Among 12 crystals of the CsCl type, the aim is one with a Young's modulus of 106.89 GPa, within 6.00 GPa. Candidates are calculated one after another with EAM in LAMMPS. Previous calculations provide the mean nearest-neighbour distance for all candidates, as follows:

| candidate | mean nearest-neighbour distance (Å) |
|---|---|
| TiNi | 2.6391 |
| FePd | 2.5752 |
| CoMo | 2.6110 |
| ZrCu | 2.7627 |
| WMo | 2.7437 |
| FeCo | 2.4537 |
| AuPt | 2.8091 |
| TiAu | 2.8632 |
| TiPd | 2.7926 |
| TiMo | 2.7708 |
| TiPt | 2.7871 |
| AlNi | 2.4526 |

Earlier results for crystals of the CsCl type point to a rule that holds for most of them: a larger mean nearest-neighbour distance goes with a lower Young's modulus. The candidates were picked on that basis.

1. I started with TiNi. Its Young's modulus comes out as 115.96 GPa.
2. The value is too high, so a larger mean nearest-neighbour distance is needed. WMo, at 2.7437 Å, gives 356.88 GPa.
3. Against the rule of thumb, WMo moved the value away from the target. The mean nearest-neighbour distance evidently does not decide alone. I continued from there. Since the value is too high, the next choice is TiAu, whose mean nearest-neighbour distance is larger at 2.8632 Å. The result is 55.19 GPa.
4. The linear estimate from the last two results is a mean nearest-neighbour distance of about 2.8427 Å. The closest remaining candidate is AuPt, at 2.8091 Å, giving 93.22 GPa.
5. The last two results give a linear estimate of about 2.7897 Å for the mean nearest-neighbour distance. Among the remaining candidates, TiPt is nearest at 2.7871 Å. It gives 78.60 GPa.
6. Contrary to expectation from mean nearest-neighbour distance, the result for TiPt lies further from the target. The search continues with another candidate. Since the value is too low, the next choice is ZrCu, whose mean nearest-neighbour distance is smaller at 2.7627 Å. The result is 108.23 GPa.

This is the crystal in question. The search is finished after six runs.